The question here is at which biaxial strain in the (110) plane the volume per atom of KNaNiF4 (I4mm) reaches 13.89 Å³, within 0.03 Å³, and we answer it with PET-OMat-S+D3(BJ) calculations in UPET. The calculations can only be carried out at -2, -1, 0, +1 and +2 %, so the answer has to come from among these settings.

The search begins at 0 %, where the value is 14.12 Å³. Our current value is too high. Physics points the way here: stretching a crystal usually gives it more volume. Following that, we moved to -2 % and obtained 13.80 Å³. Fitting a straight line through the two most recent results gives about -1.4 %, and the nearest setting, -1 %, yields 13.96 Å³. Between the neighbouring settings -2 % and -1 % the result passes the target of 13.89 Å³, yet neither of them lands within the tolerance. The closest we can get is -1 %, which gives 13.96 Å³. A linear estimate between the two places the target at about -1.4 %.